At what biaxial strain in the (001) plane does the minimum optical phonon frequency of LaH2 (fluorite) reach 843.0 cm⁻¹, within 1.0 cm⁻¹? To be settled by PBEsol calculations in the unnamed plane-wave code. Only -1, -0.5, 0, +0.5 and +1 % can be run, and nothing else is available.

Began at 0 % and got 838.0 cm⁻¹.

Too low so far, and one run does not show which way to move. Second run at +1 %: 827.3 cm⁻¹.

From a linear estimate the target lies at about -0.47 %. The run at -0.5 %, as near as is available, gives 842.7 cm⁻¹.

That meets the target of 843.0 cm⁻¹ within tolerance. No further runs needed.